The lattice parameter a of BaSrSeO (P4/mmm) depends on the pressure. We look for the pressure at which it equals 4.08 Å, within 0.01 Å. All runs use MS2 in VASP. The calculations are limited to the settings 0, 2, 4 and 6 GPa.

Start with a run at 0 GPa. This gives 4.16 Å.

Physics helps here: pressure usually shortens the lattice parameters. The current value is too high. So we move to 2 GPa. Its result is 4.12 Å.

From the last two points, a straight line predicts the target at roughly 4.0 GPa. We choose 4 GPa, which is closest. The result is 4.08 Å.

The tolerance is met. The search took three runs.

All runs from this exercise are collected in the following table. The order is the order of calculation.

| pressure (GPa) | a (Å) |
|---|---|
| 0 | 4.16 |
| 2 | 4.12 |
| 4 | 4.08 |